## Search over biaxial strain in the (001) plane for a chosen in-plane stress of SiSn (rock salt)

At which biaxial strain in the (001) plane does the in-plane stress of SiSn (rock salt) reach -1.3 GPa, within 0.3 GPa? I answer this with PBE calculations in SIESTA 5.4.2. The available settings are -1.5, -0.75, +0.75 and +1.5 %. I cannot run the calculation at any other value.

I start at -1.5 %, which gives -3.0 GPa. The value so far is too low. Since more stretching needs more tensile stress, I moved to +0.75 %, which gave 1.3 GPa. A linear estimate from the last two runs puts the target near -0.61 %, so I run at -0.75 %, the closest setting available. It gives -1.5 GPa. That is within the tolerance, so the search stops here.

I collect all of the runs in the following table, in the order in which they were made.

| strain (%) | in-plane stress (GPa) |
|---|---|
| -1.5 | -3.0 |
| 0.75 | 1.3 |
| -0.75 | -1.5 |